Target: a band gap of 6.06 eV for CsI (CsCl type), give or take 0.03 eV. The setting to find is the pressure. Calculations are done with TASK in GPAW. Before these calculations, the structures had been relaxed with r2SCAN. The available settings are 0, 1.5, 3 and 4.5 GPa. There are no runs at any other setting.

At 0 GPa, the result is 6.33 eV. Too high at an extreme setting means the search can only move one way. The next run uses 1.5 GPa and returns 6.05 eV. That is close enough to 6.06 eV, within the tolerance, so the search ends after two runs.